At which pressure does Ge5Sn3 (P3m1) reach a lattice parameter c of 14.2339 Å, within 0.0080 Å? This is determined by calculations with PBE in GPAW. Runs exist for 0, 0.5, 1 and 2 GPa only. Other settings are not covered.

The search starts at 0 GPa, which gives 14.2789 Å. The current value is too high. Since pressure usually shortens the lattice parameters, the next setting is 0.5 GPa, which gives 14.2380 Å. With 14.2380 Å at 0.5 GPa, the target of 14.2339 Å is met after two runs.